Among 12 crystals that contain gallium, we look for one with a shear modulus of 43 GPa, within 1 GPa, calculating the shear modulus with PET-OMat-S+D3(BJ) in UPET 0.3.1 for one candidate at a time.

The mean nearest-neighbour distance of each candidate is known from earlier calculations and is listed below.

```
candidate      structure  mean nearest-neighbour distance (Å)
Ga2AsP              P3m1                                2.396
Al3GaIn2N6            Cm                                1.942
Ga2Te2Se              Cc                                2.490
Ga5InP6             P3m1                                2.376
GaInS2              P3m1                                2.445
GaInSe2             C2/m                                2.583
Ga8TeSe6S             Cm                                2.459
Al3GaIn4Se6S2       P3m1                                2.531
GaIn3Se3S             Cm                                2.555
Al4GaAs4P            R3m                                2.425
Al4GaSb4As            Cm                                2.581
Sr2CaGa3Sn3H3         R3                                2.169
```

Among crystals that contain gallium, a larger mean nearest-neighbour distance has mostly gone together with a lower shear modulus in earlier results. This trend guides which candidate we try next.

1. Calculating Al4GaAs4P first, we find a shear modulus of 41 GPa.
2. Being below the target, this calls for a candidate with a smaller mean nearest-neighbour distance. Ga2AsP, at 2.396 Å, gives 43 GPa.

This is close enough to 43 GPa to satisfy the tolerance, and we take this crystal as the result.